This section finds the biaxial strain in the (001) plane that gives YBiSbBrO4 (I4/mmm) a density of 7.074 g/cm³, within 0.009 g/cm³. All runs used PBEsol as implemented in SIESTA 5.4.2. Only -0.75, 0, +0.75 and +1.5 % are available as settings for the runs.

At 0 %, the result is 7.009 g/cm³. It is known that stretching a crystal usually lowers its density. The result so far was too low, so the next setting was −0.75 %. This gave 7.071 g/cm³. This meets the target within the tolerance. The search required two runs.